Goal: a volume per atom of 8.6 Å³ for Ge3N4 (Fd-3m), within 0.1 Å³, by varying the share of Ge replaced by Si. All runs use PBEsol in VASP. Only the settings 0, 33.3, 50, 83.3 and 100 % are available for runs.

Run 1 at 0 %: 10.0 Å³. The first run was made at an end of the range, and its value exceeds the target. This leaves settings on one side only, and 50 %, run next, gives 9.1 Å³. From a straight line through the last two results, the target lies near 78 %. At 83.3 %, the closest available setting, the result is 8.6 Å³. That is close enough to 8.6 Å³, and no further runs are made.